## Worked example: searching films that contain sulfur for a target electron affinity

Our goal is a crystal with an electron affinity of 4.06 eV, allowing 0.09 eV either way. There are 12 films that contain sulfur to choose from, and each calculation, done with PBE in VASP, covers one of them. For each candidate, the band gap is known from earlier calculations and is shown in the table.

| candidate | crystal structure | film | band gap (eV) |
|---|---|---|---|
| RbLuSO(11-20) | R3m | 3.7 Å | 2.8 |
| In2SeS(100) | Pmn2_1 | 8.2 Å | 1.3 |
| Sn2Pb3SeS4(11-20) | R3m | 8.5 Å | 1.1 |
| HfPbS3(010) | Pnma | 5.7 Å | 1.7 |
| Cu3AuSO(11-20) | R3m | 13.1 Å | 0.9 |
| Pb2TeS(11-20) | R-3m | 8.9 Å | 1.2 |
| Zn5SeS4(11-20) | R3m | 3.9 Å | 2.7 |
| LiPS3(110) | C2/m | 11.3 Å | 2.1 |
| Mg5TeSe3S(100) | Imm2 | 6.4 Å | 2.0 |
| Cd3Se2S(110) | Cmc2_1 | 4.2 Å | 2.2 |
| CuSbS2(010) | Pnma | 7.7 Å | 0.7 |
| Y2SO2(11-20) | P-3m1 | 7.6 Å | 2.6 |

To choose the next candidate, we use a trend from earlier results for films that contain sulfur: where the band gap is larger, the electron affinity is mostly smaller.

First up is Mg5TeSe3S(100), with a result of 3.35 eV. Being below the target, the result points to a smaller band gap. For In2SeS(100) (band gap 1.3 eV), the calculation gave 4.37 eV. A linear estimate from the last two results suggests a band gap of roughly 1.5 eV. We take HfPbS3(010), whose band gap of 1.7 eV is nearest, and get 4.03 eV. The result is close enough, so the search can stop here with this crystal.